## Locating a target effective electron mass within a set of crystals that contain phosphorus

To find a crystal among 12 crystals that contain phosphorus with an effective electron mass of 0.158 mₑ (within 0.020 mₑ), candidates were calculated one after another at the TPSS level using VASP. Table entries below give the band gap of each candidate as known from earlier calculations.

```
candidate,structure,band gap (eV)
Na2Mg2SbP,P4mm,0.9
Al2InAsP2,P3m1,1.5
GaAlP2,R3m,1.7
CuPF4,R-3m,0.7
InPS4,I-4,2.5
AlGaSbP,Pmm2,0.3
Rb2Mg2SbP,P4mm,1.2
MgSnAsP,I2_12_12_1,1.0
InP,zinc blende,0.6
Al2In4As3P3,Cm,0.7
Ga3InP4,P3m1,0.9
Mg6As2PBr3,R32,0.8
```

The choice among the candidates is guided by earlier results for crystals that contain phosphorus, in which a larger band gap mostly came with a larger effective electron mass.

The first candidate is Mg6As2PBr3, with a calculated effective electron mass of 0.229 mₑ. With the result above the target, we turned to CuPF4, whose band gap of 0.7 eV is smaller, and found 1.223 mₑ. For CuPF4, the result moved away from the target rather than toward it, indicating that more than the band gap is at play. As the result is too high, AlGaSbP was taken next because of its smaller band gap, 0.3 eV, and it gives 0.153 mₑ. With this result, the search has found the crystal it was looking for, after three runs.